# Finding the biaxial strain in the (001) plane that gives SnSb (rock salt) a target mean nearest-neighbour distance

To find the biaxial strain in the (001) plane at which SnSb (rock salt) has a mean nearest-neighbour distance of 3.033 Å (within 0.001 Å), I ran a series of PBEsol calculations in GPAW. Please keep in mind that only 0, +1, +2 and +3 % can be computed. Intermediate settings are not accessible.

At 0 %, the calculation gives 3.038 Å. Since the starting point was an extreme setting and the result was too high, the search can only move in one direction. The next candidate is +2 %, and it yields 3.025 Å. A straight line through the last two runs reaches the target at about +0.8 %. The nearest available setting is +1 %, which gave 3.033 Å. This lies within the tolerance, so the search ends here.

Below is a summary of every run mentioned above, listed in the order in which it was made.

| strain (%) | mean nearest-neighbour distance (Å) |
|---|---|
| 0 | 3.038 |
| 2 | 3.025 |
| 1 | 3.033 |